Band gap of Al3BN4 (P-43m) as a function of biaxial strain in the (001) plane

For Al3BN4 (P-43m), the question is which biaxial strain in the (001) plane gives a band gap of 4.546 eV within 0.020 eV. Each run is a G0W0@PBEsol calculation in VASP 6.6.1. The crystal structures were relaxed beforehand with PBEsol. The entries for this crystal cover 0, +1.2, +2.4 and +3.6 % and no other settings.

At 0 %, the starting point, the result is 4.692 eV. Because the first run, at the end of the range, gave too high a value, all remaining candidates lie on one side. The next is +1.2 %, with a result of 4.534 eV. This value is close enough to 4.546 eV, so no further runs are needed. Total: two runs. Interpolating between runs gives about +1.11 % for exactly 4.546 eV.